This search targets a volume per atom of 13.896 Å³, within 0.030 Å³, for CoPd3Si3Ge (Pm). The variable is the pressure, and PBE calculations in SIESTA 5.4.2 supply each value. Only the settings 0, 2, 4 and 8 GPa enter the calculations, so the answer must come from among them.

The first run, at 0 GPa, gives 14.581 Å³. The search now has a value that is too high. Because pressure lowers the volume per atom, it turns to 4 GPa, and this run produces 14.226 Å³.

Drawing a straight line through the two latest results puts the target near 7.7 GPa. At 8 GPa, the closest setting on offer, the result is 13.902 Å³. The value now falls within the tolerance, which ends the search after three runs.